The volume per atom of GaInN2 (R3m) as a function of strain along [0001] under uniaxial stress

This section follows a search for the strain along [0001] under uniaxial stress at which the volume per atom of GaInN2 (R3m) equals 13.37 Å³ within 0.01 Å³, using PBEsol in VASP 6.6.1. Runs exist for -0.5, 0, +0.5 and +1 % and for no other settings, so the question has to be answered on this grid.

The first run, at +1 %, gives 13.47 Å³. Our current result is too high. We know from physics that stretching a crystal usually gives it more volume. This points to 0 % as the next setting, and the calculation gives 13.40 Å³.

A straight line through the last two runs reaches the target at about −0.43 %. The nearest setting available is −0.5 %, which gives 13.37 Å³. This agrees with the target within the tolerance, which concludes the search.

The following table summarises the runs made, keeping the order in which they were done.

```json
[
  {"strain (%)": 1, "volume per atom (Å³)": 13.47},
  {"strain (%)": 0, "volume per atom (Å³)": 13.40},
  {"strain (%)": -0.5, "volume per atom (Å³)": 13.37}
]
```